This entry determines, by PBEsol calculations in FLEUR, the strain along [111] under uniaxial stress at which SrTiO3 (cubic perovskite) attains a minimum direct gap of 2.057 eV within 0.020 eV. The structures used here had been relaxed beforehand with LDA, not with the method of the calculations themselves. For this question I am restricted to runs at -4.5, -3, -1.5 and 0 %.

A first calculation at 0 % yields 2.212 eV. I began at an extreme setting, and the value came out too high. That leaves the settings on a single side, and of these I take -1.5 % next. The result is 2.103 eV. That moved toward the target without reaching it. I continue in the same direction to -4.5 % and get 1.864 eV. The results at -4.5 % and -1.5 % fall on either side of the target. A run at -3 %, in between, gives 1.988 eV. The target of 2.057 eV lies between the results for -3 % and -1.5 %, which are neighbouring settings, but neither result is within the tolerance. The closest is -1.5 %, with 2.103 eV. A straight line between the two results reaches the target at about -2.1 %.